Finding the strain along [111] under uniaxial stress that gives C (diamond) a target uniaxial stress

At which strain along [111] under uniaxial stress does the uniaxial stress of C (diamond) reach 26.26 GPa, within 3.00 GPa? We answer this with a series of PBEsol calculations in ABINIT. Runs were possible at -2.4, -1.2, +1.2 and +2.4 % and at no other settings, which limits the question to these points.

We begin at -2.4 %, which yields -31.05 GPa. The value so far was too low. Because more stretching needs more tensile stress, the next run used -1.2 %, which gave -15.01 GPa.

From the last two runs, a linear estimate puts the target at roughly +1.9 %. At +2.4 %, the closest setting available, the result is 26.85 GPa. This meets the target of 26.26 GPa within the tolerance, and the search stops.

Taken together, the runs form the sequence shown in the table below, from first to last.

| strain (%) | uniaxial stress (GPa) |
|---|---|
| -2.4 | -31.05 |
| -1.2 | -15.01 |
| 2.4 | 26.85 |